The share of V replaced by Nb at which VSeS (single layer) attains a chosen lattice parameter a

Here the question is at which share of V replaced by Nb the lattice parameter a of VSeS (single layer) comes to 3.337 Å (within 0.007 Å). Calculations with PBE in GPAW 26.7.0 provide the answer. Runs are available at 0, 25, 50, 75 and 100 % and at no other settings.

At 0 %, the starting point, the result is 3.283 Å. Because the first run was already at a limit of the range and came out too low, the remaining choices all fall on one side. 50 % was next in line and produced 3.378 Å. Following a straight line through the two most recent runs, we expect the target around 28 %. At 25 %, the nearest available setting, we obtain 3.334 Å. This is close enough to 3.337 Å to satisfy the tolerance, and the search stops at this point.

The runs are gathered below, in the same order in which they were performed.

| share replaced (%) | a (Å) |
|---|---|
| 0 | 3.283 |
| 50 | 3.378 |
| 25 | 3.334 |